For GeBr4 (P2_1/c), I look for the biaxial strain in the (001) plane at which the volume per atom comes to 34.3 Å³, within 0.1 Å³, using r2SCAN+D3(BJ) in VASP. Keep in mind that the setup allows 0, +1.5, +3 and +4.5 % and nothing else.

The first result, at +1.5 %, is 35.0 Å³. At this point the result is too high, and stretching a crystal usually gives it more volume. That points to 0 %, and the run there gives 34.2 Å³. It falls within the tolerance, which ends the search after two runs. Interpolating between the results, I estimate exactly 34.3 Å³ at about +0.19 %.